**Share of Te replaced by Se as a means of setting the volume per atom of GeTe (R3m)**

This study identifies, by calculation, the share of Te replaced by Se required for the volume per atom of GeTe (R3m) to equal 23.90 Å³ within 0.20 Å³. All runs use PBEsol as implemented in CP2K 2026.2. Runs are available exclusively at 0, 25, 50, 75 and 100 %, and no intermediate settings were examined.

An initial run at 0 % yields 27.36 Å³.
With the extreme setting yielding an excessive value in the first run, the remaining candidates all lie on a single side. The subsequent calculation at 25 % returns 26.39 Å³.
A linear estimate based on the last two runs places the target near 89 %. The closest setting available is 100 %, which yields 22.45 Å³.
From a linear estimate through the last two points, the target should lie at roughly 72 %. At 75 %, the closest available setting, we obtain 23.96 Å³.
The result agrees with 23.90 Å³ to within the tolerance, so the search ends here, after four runs in total.

For reference, the complete set of runs is given below in order of execution.

| share replaced (%) | volume per atom (Å³) |
|---|---|
| 0 | 27.36 |
| 25 | 26.39 |
| 100 | 22.45 |
| 75 | 23.96 |